This entry records the search for the biaxial strain in the (100) plane at which the static permittivity of TlCl (Cmcm) reaches 22.7, within 0.1. Each run is a PBEsol calculation performed in VASP 6.6.1. Calculations are available only at the following settings: -0.5, 0, +0.5 and +1 %.

At +1 %, the initial calculation yields 23.4. At the extreme setting used first, the value was too high. This leaves only the settings on one side to be tried. The run at +0.5 % gives 23.0. The straight line defined by the last two runs meets the target at approximately +0.12 %. The next run is therefore made at 0 %, the nearest available setting, giving 22.7. The result is within the tolerance, so no further run is needed. In total, three runs were made.